We have 11 sheets that contain zirconium and want the one with an ionisation energy of 5.2 eV, allowing 0.1 eV. The ionisation energy is calculated with r2SCAN+D3(BJ) in the unnamed plane-wave code for one candidate at a time. For each candidate, the band gap is known from earlier calculations, as shown in the table.

| candidate | form | band gap (eV) |
|---|---|---|
| ZrHfSn2S8 | 2 layers | 1.6 |
| Zr2HfSe6 | 3 layers | 0.8 |
| ZrSeS | 2 layers | 0.9 |
| ZrHf2TiS8 | 2 layers | 0.9 |
| ZrHf2Se4S2 | single layer | 1.1 |
| Zr3Hf2S10 | 2 layers | 1.5 |
| ZrSnS4 | 3 layers | 0.5 |
| ZrS3 | 2 layers | 1.5 |
| Zr2Hf3SeS9 | 2 layers | 1.3 |
| ZrHfTeS3 | single layer | 0.2 |
| Zr2TiSnN4Cl4 | single layer | 1.8 |

We pick candidates with one trend in mind. In earlier results for sheets that contain zirconium, a larger band gap mostly came with a higher ionisation energy.

Our first run is for Zr3Hf2S10, which gives 6.7 eV.

The value is too high, so we choose ZrHfTeS3, which has a smaller band gap of 0.2 eV. The calculation gives 5.2 eV.

That meets the target of 5.2 eV within the tolerance, so this is the crystal we wanted.